We determine the pressure at which the density of TaAl3 (I4/mmm) reaches 7.0 g/cm³ to within 0.1 g/cm³, using PBE calculations in ABINIT. The search is restricted to the discrete settings 0, 4, 8 and 16 GPa.

At 0 GPa, the first run returns 6.8 g/cm³.

The present value is too low. Because pressure raises the density, the appropriate next setting is 4 GPa, and this yields 7.0 g/cm³.

This value meets the target within the tolerance, and no further calculations are required.